Using PBEsol in VASP 6.6.1, we look for the pressure that brings the density of InCuO (Cmme) to 7.33 g/cm³, within 0.06 g/cm³. We can run calculations at 0, 2.5, 5 and 7.5 GPa and at no other settings.

The search begins with a run at 0 GPa, giving 6.32 g/cm³. So far the result is too low, and we know that pressure raises the density. That points to 5 GPa as the next setting. It gives 7.30 g/cm³. The result lies within the tolerance, which ends the search after two runs.